## Matching a target elastic constant C11 among crystals that contain tantalum

The search covers 14 crystals that contain tantalum. The goal is an elastic constant C11 of 498 GPa, within 10 GPa. Each candidate is calculated in turn with PET-MAD-S 1.6 in UPET 0.3.1. Earlier calculations provide the formation energy of every candidate. The table shows them.

| candidate | structure | formation energy (eV/atom) |
|---|---|---|
| TaWGe | P3m1 | 0.25 |
| Zr2HfTa2N5 | R-3m | -1.58 |
| TaMoC2 | P4/mmm | -0.31 |
| Ta3NbRu4 | I4/mmm | -0.33 |
| TaWMo3P5 | P3m1 | -0.69 |
| Ta2NbWC4 | R3m | -0.49 |
| TaNb3C4 | Pm-3m | -0.70 |
| TaP | P-62m | -0.33 |
| Ta3V3GaGe | R3 | -0.23 |
| Ta2VN3 | P-6m2 | -1.34 |
| HfTa2Nb2C5 | R-3m | -0.81 |
| TiTa5Al2C4 | P3m1 | -0.72 |
| ZrTa5CN5 | P3m1 | -1.26 |
| TaP | WC type | -1.01 |

For crystals that contain tantalum, earlier results link formation energy and elastic constant C11. A higher formation energy usually comes with a lower elastic constant C11. The next candidate is chosen on this basis.

The search starts with TaMoC2, whose elastic constant C11 is 426 GPa.

The result is below the target, so a crystal with a lower formation energy comes next. This is Ta2NbWC4, with -0.49 eV/atom. Its result is 460 GPa.

The linear estimate from the last two results is a formation energy of about -0.69 eV/atom. Among the remaining candidates, TaWMo3P5 is nearest, with -0.69 eV/atom. The result is 321 GPa.

The rule of thumb fails for TaWMo3P5, since the result moved away from the target. More than the formation energy plays a role. The search goes on. Since the value lies below the target, the search picks Ta2VN3, whose formation energy of -1.34 eV/atom is lower. It gives 594 GPa.

A straight line through the last two results puts the target at a formation energy of about -1.11 eV/atom. Of the candidates left, TaP (WC type) is closest, at -1.01 eV/atom. It gives 247 GPa.

By a straight line through the last two results, the target lies near a formation energy of -1.25 eV/atom. ZrTa5CN5 comes closest among the rest (-1.26 eV/atom) and gives 501 GPa.

This crystal is the one sought. No further candidates need checking.